We wish to know the strain along [0001] under uniaxial stress at which the birefringence of GaAlN2 (P3m1) comes to 0.031, give or take 0.001. Calculations with PBEsol, carried out in VASP 6.6.1, will settle the question. It should be borne in mind that the computations are limited to -1, 0, +1 and +2 %.

The opening run is made at +2 %, and it returns 0.057. The opening run, at an extreme setting, gave too high a value. That leaves settings on a single side. Next is +1 %, with a result of 0.047. From a linear estimate, about −0.6 % should hit the target. The closest available setting is −1 %, and its result is 0.031. That result is close enough to the target of 0.031, and the search ends after three runs.